## Which of the films with (001) faces has the wanted band gap

Question: which of these 13 films with (001) faces reaches a band gap of 3.15 eV, within 0.20 eV? I answer it by calculating candidates one by one with r2SCAN+D3(BJ)-ATM in the unnamed code. Here is the mean nearest-neighbour distance of each candidate as known from earlier calculations.

\begin{tabular}{lrrr}
\hline
candidate & crystal structure & film & mean nearest-neighbour distance (Å) \\
\hline
HfN(001) & rock salt & 9.1 Å & 2.1756 \\
PdGe(001) & Pnma & 12.4 Å & 2.4883 \\
ScN(001) & rock salt & 6.8 Å & 2.1926 \\
Li2TiF6(001) & P4\_2/mnm & 18.1 Å & 1.8879 \\
BeAu(001) & P2\_13 & 11.6 Å & 2.3935 \\
Zr5Si5S4O16(001) & – & 13 Å, S at the surface & 1.7907 \\
LaScO3(001) & Pnma & 5.6 Å & 2.0942 \\
TaAlO4(001) & C2/m & 12.3 Å & 1.8589 \\
YSc2N3(001) & Cmcm & 11.7 Å & 2.2119 \\
Zr5Si5Se4O16(001) & – & 13 Å, Se at the surface & 1.8099 \\
HfTiN2(001) & Pmmn & 15.8 Å & 2.1645 \\
CaSO4(001) & Cmcm & 10.5 Å & 1.6163 \\
LaBiO4(001) & C2/c & 6.2 Å & 2.1326 \\
\hline
\end{tabular}

In earlier results for films with (001) faces, the band gap is mostly smaller when the mean nearest-neighbour distance is larger. This tells me which candidate to try.

First I calculate LaScO3(001): 3.94 eV. To bring the value down I need a larger mean nearest-neighbour distance, so I calculate ScN(001) (2.1926 Å) and find 0.53 eV. I draw a straight line through the last two results. It meets the target at a mean nearest-neighbour distance near 2.1170 Å, so I take LaBiO4(001), with 2.1326 Å, and get 1.25 eV. Result of the search: none. With the rule I applied and the values obtained in three runs, the wanted mean nearest-neighbour distance should be between 2.0942 Å and 2.1326 Å. I checked the untried candidates, and none of them has a mean nearest-neighbour distance in that range. The nearest of the computed results belongs to LaScO3(001), at 3.94 eV.